Using VASP 6.6.1 and LDA, we sought the biaxial strain in the (10-10) plane at which the strain normal to the plane of Ta2NbN3 (R32) comes to 0.4 %, with a tolerance of 0.1 %. The calculations are limited to -1.6, -0.8, +0.8 and +1.6 %.

First result: −0.9 %, at +1.6 %.
The current value is too low. A crystal that is stretched in a plane usually gets thinner across it, so −0.8 % is the next choice, and it gives 0.5 %.
The target, 0.4 %, is met within tolerance, and the search ends.